Target: a band gap of 0.8 eV, within 0.2 eV, among 12 crystals of space group P3m1. Candidates were calculated one by one with optB88-vdW in VASP. Before the calculations, the structures were relaxed using PBEsol.

Each candidate's mean atomic mass, already known, is given below.

| candidate | mean atomic mass (u) |
|---|---|
| ScInN2 | 46.9 |
| SiC | 20.0 |
| CdPbSe2 | 119.4 |
| Co2PtRh | 104.0 |
| CoNiPd | 74.7 |
| CsRbZrF6 | 47.1 |
| In3As2P | 87.5 |
| Al2BiP | 73.5 |
| Cd2SeS | 84.0 |
| Al2AsP | 40.0 |
| CsRbTiF6 | 42.2 |
| CoAg | 83.4 |

Among earlier results for crystals of space group P3m1, those with a higher mean atomic mass mostly have a smaller band gap, which guides the choice here. The first candidate is SiC, with a band gap of 2.2 eV. That is too high, so next is a crystal with a higher mean atomic mass: Al2AsP, at 40.0 u. It gives 1.4 eV. Linearly, the target should lie at a mean atomic mass of about 55.0 u. The nearest remaining crystal is CsRbZrF6 (47.1 u), which gives 7.1 eV. For CsRbZrF6 the value went the wrong way despite the rule of thumb, which shows that the mean atomic mass does not decide everything. We carried on. Since the result is too high, the next candidate should have a higher mean atomic mass. We take CdPbSe2 (119.4 u) and get 0.8 eV. CdPbSe2 meets the target with 0.8 eV, after four runs.